This search uses PBE in VASP 6.6.1 to calculate the electronic permittivity of 9 crystals of space group P6_3, one at a time, until one comes to 2.6 within 0.1.

Here is the band gap for each candidate, taken from earlier calculations.

```
candidate,band gap (eV)
NaLiSO4,4.85
RbAlGeO4,3.74
LiIO3,3.62
KAlGeO4,3.71
LiAgSO4,2.72
AgIO3,2.26
KLiSO4,5.35
CsLiSO4,5.42
RbLiSO4,5.33
```

The choice is guided by a trend seen earlier for crystals of space group P6_3: those with a larger band gap tend to have a lower electronic permittivity.

We start with LiIO3. Its electronic permittivity comes out at 3.6. Too high, so the next pick has a larger band gap. That is KLiSO4, at 5.35 eV, and it comes out at 2.2. Joining the last two results with a straight line suggests a band gap near 4.86 eV. Among those left, NaLiSO4 is nearest with 4.85 eV. It comes out at 2.2. That is too low, so a crystal with a smaller band gap is next: RbAlGeO4, whose band gap is 3.74 eV. It gives 2.7. This crystal fits the target, and the search ends here.